I looked for a crystal among 9 point defects in crystals that contain caesium whose maximum gap near the Fermi level is 0.78 eV to within 0.10 eV, computing one at a time with r2SCAN in VASP.

The change in volume per atom of every candidate is already known from previous calculations:

| candidate | crystal structure | defect | change in volume (%) |
|---|---|---|---|
| Cs2PtF6 | P-3m1 | 25% Sr | -4.4 |
| CsGeI3 | R3m | 4.76% S | -4.9 |
| CsPH2O4 | P2_1 | 25% Sn | 8.1 |
| Cs2AgBiCl6 | Fm-3m | K-doped, cell of 40 atoms | 2.6 |
| Cs2Te3 | Cmc2_1 | 25% Ba | -9.5 |
| CsBa2PI2 | P-6m2 | Te-doped, cell of 24 atoms | 0.0 |
| Cs2PtI6 | Fm-3m | 12.5% Ba | -3.2 |
| Cs3RbBr4 | Im-3m | Se-doped, cell of 32 atoms | 0.3 |
| Cs2ReCl6 | Fm-3m | W-doped, cell of 36 atoms | 0.0 |

Earlier results for point defects in crystals that contain caesium show that a larger change in volume per atom mostly goes with a larger maximum gap near the Fermi level, which guides the choice here.

I started with K-doped Cs2AgBiCl6. Its maximum gap near the Fermi level comes out as 2.24 eV. Since the value is too high, the next candidate is Cs2PtI6 with 12.5% Ba, whose change in volume per atom is smaller (-3.2 %). Result: 0.72 eV. That is the one, so no further candidates need to be checked.